We want to find the biaxial strain in the (110) plane at which Rb3Ca2Cl7 (I4/mmm) has a strain normal to the plane of 1.80 %, to within 0.20 %. The calculations use PET-MAD-S 1.6 in UPET. Keep in mind that the runs are limited to -2, -1, +1 and +2 %.

We start at -1 % and get 0.83 %. So far the result is too low. We know that a crystal that is stretched in a plane usually gets thinner across it. That points us to -2 %, and this run gives 1.69 %. This is within the tolerance, and no further runs are needed.